The aim is to find the pressure at which ZrAg (P4/nmm) has a product of resistivity and mean free path of 12.775 ×10⁻¹⁶ Ω m², to within 0.050 ×10⁻¹⁶ Ω m². Calculations were carried out with r2SCAN in the unnamed plane-wave code. Runs can be carried out at 0, 3, 6, 9 and 12 GPa and at no other settings.

Starting at 0 GPa, the calculation returns 13.434 ×10⁻¹⁶ Ω m².

With the first run at the outermost setting and its value too high, only settings on the opposite side are left to consider. The next run, at 6 GPa, gives 12.808 ×10⁻¹⁶ Ω m².

This value meets the target within the tolerance, and the search is therefore complete.